### Matching a wanted transverse speed of sound across crystals that contain lithium

Goal: a transverse speed of sound of 1.527 km/s, within 0.080 km/s, among 14 crystals that contain lithium. Candidates are calculated singly with MACE-MPA-0 in MACE. Before the search, the mean nearest-neighbour distance of each candidate is known from previous calculations, as listed below.

\begin{tabular}{lrr}
\hline
candidate & structure & mean nearest-neighbour distance (Å) \\
\hline
BaCaLi2H6 & Fm-3m & 2.09 \\
KNaLi6Pb2O8 & P1 & 2.05 \\
Li8SnPbO8 & Amm2 & 1.99 \\
LiCdH2 & P4/mmm & 2.14 \\
CaLi4HgSn2 & R-3m & 2.85 \\
Li16TaNbP8O & R3 & 2.35 \\
Na2Li2Ta3NbO12 & R3 & 1.99 \\
Li8SeS3 & Pm-3m & 2.51 \\
Li2Ag & R3m & 2.81 \\
Sr2LiReO6 & Fm-3m & 2.10 \\
Li2AuP & P6\_3/mmc & 2.53 \\
Li4C2SO5 & C2 & 1.56 \\
LiInS2 & P3m1 & 2.43 \\
LiPt3 & Cu3Au type & 2.73 \\
\hline
\end{tabular}

The choice of candidate rests on a trend from earlier results for crystals that contain lithium. Those with a larger mean nearest-neighbour distance mostly show a lower transverse speed of sound.

We start with BaCaLi2H6 and obtain 4.146 km/s.

The value exceeds the target. A crystal with a larger mean nearest-neighbour distance is next, Li2Ag with 2.81 Å, and it gives 1.528 km/s.

This is the crystal sought. It was found after two runs.